Goal: the biaxial strain in the (001) plane at which the volume per atom of Ba2TaBiO6 (C2/m) reaches 15.699 Å³, within 0.020 Å³. Calculations use PBEsol in Quantum ESPRESSO 7.5. The available settings are -1, -0.5, 0, +0.5 and +1 %. No others can be run.

Run 1, at −1 %: 15.383 Å³. The result is too low. From physics, stretching a crystal usually gives it more volume. That points to 0 % as the next setting. 0 % gives 15.539 Å³.

By a straight line through the last two results, the target lies near +1.03 %. +1 % is the closest setting available. It yields 15.697 Å³. This is close enough. The search is complete after three runs.